Adjusting pressure to bring Ca2GeSnF8 (P4mm) to a target mean nearest-neighbour distance

I want the pressure at which Ca2GeSnF8 (P4mm) has a mean nearest-neighbour distance of 2.182 Å, to within 0.001 Å. The runs are rVV10 calculations in Quantum ESPRESSO. Runs are possible at 0, 1, 2, 3 and 4 GPa only, so I have to work with those points.

I start at 0 GPa, which gives 2.187 Å. The last result is too high, and pressure usually brings the atoms closer together. I therefore chose 2 GPa as the next setting. Result: 2.177 Å. Drawing a straight line through the last two results, I expect the target near 1.0 GPa. I run the closest setting, 1 GPa, and get 2.182 Å. The result matches the target of 2.182 Å closely enough, so I end the search.